Using the unnamed code with PBEsol, we search for the pressure that brings the volume per atom of GaN (Pm-3n) to 14.07 Å³ within 0.04 Å³. No setting other than -2, -1, 0, 0.3, 0.7, 1.5, 3, 5, 7.5 and 10 GPa can be sampled.

A first calculation at 0 GPa returns 13.96 Å³.

The value obtained so far is too low. It is known that pressure lowers the volume per atom, so the search moves to -1 GPa and obtains 14.06 Å³. This lies within the tolerance, and the search ends after two runs.